The aim is to find the thickness of a film with (11-20) faces at which the density of states near the Fermi level of ZrHfN2 (P-6m2) reaches 0.666 states/eV per atom, within 0.008 states/eV per atom. Calculations with PBE in GPAW are used to answer this. Calculations are available only at 4.8, 6.3, 7.9 and 9.5 Å, so the question can be answered only for these settings.

The first run, at 6.3 Å, gives 0.556 states/eV per atom. The value is too low. Since one run alone does not indicate the direction, a second calculation follows at 9.5 Å, yielding 0.512 states/eV per atom. Reversing direction after the wrong step, the next run is made at 4.8 Å and yields 0.666 states/eV per atom. This lies within the tolerance, and the search ends.